Finding the biaxial strain in the (001) plane that gives YIn4N5 (I4/m) the wanted strain normal to the plane

Here the target is a strain normal to the plane of −0.6 % for YIn4N5 (I4/m), within 0.1 %, and the quantity we vary is the biaxial strain in the (001) plane. Calculations are done with PET-MAD-S 1.6 in UPET. Keep in mind that calculations are available only at -1.5, -0.75, +0.75 and +1.5 %, so the answer has to be one of these settings.

Starting at +1.5 %, we find −1.2 %. So far the result is too low. Recall that a crystal that is stretched in a plane usually gets thinner across it. Following that, we try −0.75 % next and obtain 0.7 %.

Fitting a straight line to the last two results suggests +0.79 %. Rounding to the nearest available setting, we run +0.75 % and get −0.6 %. This is within the tolerance, so the search stops here.